## Volume per atom of FePt (P4/mmm) as a function of biaxial strain in the (001) plane

The runs below seek the biaxial strain in the (001) plane at which FePt (P4/mmm) has a volume per atom of 13.422 Å³, within 0.020 Å³. All of them were carried out with PBEsol in Quantum ESPRESSO. The settings available for runs are -0.8, 0, +0.8 and +1.6 %, and each run uses exactly one of them.

The initial run is made at 0 % and gives 13.325 Å³.
The result up to here was too low. Given that stretching a crystal usually gives it more volume, the appropriate next setting was +1.6 %, and it gave 13.533 Å³.
From a straight line through the previous two points, the target should lie at about +0.75 %. The run at +0.8 %, the closest setting available, returns 13.432 Å³.
As this lies within the tolerance of the target, the search ended at this point.